At what biaxial strain in the (001) plane does the minimum direct gap of GeO2 (rutile) reach 1.61 eV, within 0.01 eV? Calculations with PBEsol in VASP 6.6.1 answer the question. Runs were possible at a fixed set of values, namely -1, -0.5, 0, +0.5 and +1 %.

At 0 %, the first calculation yields 1.56 eV.

Too low, then. One point alone does not reveal the direction, so the next run is at −0.5 %. It returns 1.61 eV. This result is close enough to the target of 1.61 eV. The search is over after two runs.